The question is which of 12 crystals of four elements reaches an effective electron mass of 0.17 mₑ, with a tolerance of 0.02 mₑ. Candidates are calculated individually with LAK in VASP 6.6.1. Geometries come from a prior relaxation with r2SCAN. For each candidate, the minimum direct gap from earlier calculations is given below.

```
candidate    structure  minimum direct gap (eV)
Zr2TiGeO8           Cm                     4.12
Sr2ZrHfO6         Pmm2                     4.60
Sr2MgSn2O7     P-42_1m                     2.99
Ca6Sb3Br2Cl       P31m                     1.81
Al3In2B3N8          Pm                     2.69
YScAl2O6        P2_1/c                     4.05
Al3In2As3P2        R3m                     1.89
Zn2Cd3HgS6          Cm                     1.69
ScTaSn2O6       P4/mmm                     2.16
LaYAl2O6        P4/mmm                     4.23
AlGaIn2P4          R3m                     1.70
BaCaHf2O6       P4/mmm                     4.80
```

For crystals of four elements, earlier results link a larger minimum direct gap with a larger effective electron mass in most cases. Candidates are picked on that basis.

The search starts with Ca6Sb3Br2Cl, which gives 0.37 mₑ. The result is too high, so the next candidate has a smaller minimum direct gap: Zn2Cd3HgS6, at 1.69 eV. It gives 0.18 mₑ. The value falls inside the tolerance. This is the crystal the search was for.